Selecting from crystals that contain iron by Young's modulus

One candidate at a time, the Young's modulus of 16 crystals that contain iron is calculated with MACE-MPA-0 in MACE until one lies within 7.0 GPa of 82.1 GPa.

For each candidate, the volume per atom is already known from earlier calculations:

```
candidate              volume per atom (Å³)
FeAgAs (P4/nmm)                        15.4
Zr2Mn3Fe3N2 (P-4m2)                    11.7
Mn2CdFe4Pb (R-3m)                      14.5
Fe4Pt (I4/mmm)                         12.8
LaFe2As2 (I4/mmm)                      17.4
Fe2CoNi (P2/m)                         11.5
FePd3B4 (Cm)                           10.2
FeCo2WP2 (Pmc2_1)                      11.3
Zr2FeCuO6 (R3)                         12.2
Ba2TaFeO6 (P4/mmm)                     13.9
Mn5Fe3Co4 (Pmmm)                       11.0
MnFeCo6Ni6Pt2 (I-42m)                  11.8
Sc5FeSb3 (P6_3/mcm)                    21.5
MnFe4Co3 (P4/mmm)                      11.6
Fe2Ni2PdPt3 (Pmm2)                     13.8
AlFe3 (Cu3Au type)                     11.8
```

For crystals that contain iron, earlier results point to a link: a larger volume per atom usually comes with a lower Young's modulus. The search uses this as a guide.

A first calculation, for Mn5Fe3Co4, yields a Young's modulus of 203.2 GPa.

Since the result is above the target, the next candidate has a larger volume per atom. The choice is LaFe2As2 (17.4 Å³), which gives 115.9 GPa.

Too high. Next comes Sc5FeSb3, whose volume per atom is larger, at 21.5 Å³, and its result is 86.7 GPa.

With this result, the crystal sought has been found.